At what strain along [1-100] under uniaxial stress does MgCd2Hg3Se6 (P3m1) have a volume per atom of 29.927 Å³, within 0.010 Å³? This is determined by calculation, using PET-OMat-S in UPET. The settings that can be calculated are 0, +1, +2 and +3 %. Values in between cannot be run.

We began at 0 %, which gives 29.835 Å³. With the current result too low, the search moves to +2 %, because stretching a crystal usually gives it more volume. The new value is 30.029 Å³. The last two runs, joined by a straight line, point to about +0.9 %. The run at +1 %, the nearest available, gives 29.934 Å³. This is within tolerance of the target, so the search ends after three runs.